Using PBE in VASP, we search for the biaxial strain in the (0001) plane at which ZnSnO3 (R32) has an in-plane stress of 6.9 GPa, to within 0.7 GPa. Calculations are available only at -2.4, -1.2, +1.2 and +2.4 %.

Starting at −1.2 %, we obtain −3.8 GPa. The value so far is too low. Since more stretching needs more tensile stress, the next run used +1.2 %, which gave 3.6 GPa.

The linear estimate from the last two runs places the target near +2.3 %. We run at +2.4 %, the closest available setting, and obtain 6.9 GPa. This result lies within the tolerance, which ends the search after three runs.